The biaxial strain in the (0001) plane that gives CuPtSn2 (P-3m1) a chosen density

The target is a density of 10.69 g/cm³ for CuPtSn2 (P-3m1), within 0.02 g/cm³. The setting to vary is biaxial strain in the (0001) plane. Each run uses PET-OMAD-S in UPET. The settings at which a calculation may be performed are restricted to -1.6, -0.8, 0, +0.8 and +1.6 %.

A first calculation at +0.8 % gives 10.60 g/cm³. So far the result was too low. It is known that stretching a crystal usually lowers its density. That pointed to -0.8 % as the next setting. The run gave 10.81 g/cm³.

A linear estimate from the last two runs points to about +0.11 %. The run at 0 % is the nearest possible. Its value is 10.70 g/cm³. The value is close enough to the target. No further runs are needed.